Calculations with r2SCAN in the unnamed plane-wave code search 8 crystals of the Cu3Au type that contain rhodium for a Young's modulus of 200.8 GPa, within 10.0 GPa, one candidate at a time.

Earlier calculations give the formation energy of each candidate, as the table below lists.

```json
[
  {"candidate": "Rh3Mo", "formation energy (eV/atom)": -0.1964},
  {"candidate": "NbRh3", "formation energy (eV/atom)": -0.5753},
  {"candidate": "RhRu3", "formation energy (eV/atom)": 0.0833},
  {"candidate": "VRh3", "formation energy (eV/atom)": -0.4151},
  {"candidate": "TaRh3", "formation energy (eV/atom)": -0.6459},
  {"candidate": "Al3Rh", "formation energy (eV/atom)": -0.5465},
  {"candidate": "Rh3Ru", "formation energy (eV/atom)": 0.0413},
  {"candidate": "ThRh3", "formation energy (eV/atom)": -0.7387}
]
```

For crystals of the Cu3Au type that contain rhodium, earlier results link a higher formation energy to a higher Young's modulus in most cases, and the search relies on this link.

The search starts with NbRh3, whose Young's modulus comes out at 397.4 GPa. Since the value is too high, the search moves to ThRh3, whose formation energy is lower at −0.7387 eV/atom. Its result is 206.3 GPa. This meets the target of 200.8 GPa, so this crystal is the one sought.